Finding the pressure at which AuSb2 (Pa-3) reaches a set Poisson's ratio

Which pressure brings the Poisson's ratio of AuSb2 (Pa-3) to 0.3666, within 0.0010? Calculations with PBEsol, done in VASP, settle this. The available settings are 0, 2, 4 and 8 GPa. No other setting can be run.

Start at 0 GPa. The run gives 0.3519. The first run used a setting at one end of the range. Its value was too low. Only settings on one side remain. The next run uses 2 GPa. It gives 0.3590. A straight line through the last two runs reaches the target at about 4.1 GPa. The nearest available setting is 4 GPa. It gives 0.3660. This matches 0.3666 within the tolerance. The search stops after three runs.

Below is the full list of runs, in the order they were carried out.

```
pressure (GPa)  Poisson's ratio
0                        0.3519
2                        0.3590
4                        0.3660
```